Exercise: adjusting the biaxial strain in the (10-10) plane to set the band gap of InAlN2 (P3m1)

Using Quantum ESPRESSO with PBEsol, we search for the biaxial strain in the (10-10) plane at which the band gap of InAlN2 (P3m1) equals 0.96 eV within 0.01 eV. Calculations are possible at -3.6, -2.4, -1.2 and 0 %, but not at any setting in between.

A first run at -3.6 % yields 1.04 eV.
At the extreme setting the value is too high. With no setting further out to try, the search has to continue on the opposite side, and -2.4 % is the next candidate. Its result is 1.02 eV.
Not far enough yet, so the next run goes further, to 0 %. The result is 0.95 eV.
This result is close enough to the target, so no further runs are needed.
By interpolation between the runs, the setting for exactly 0.96 eV is about -0.34 %.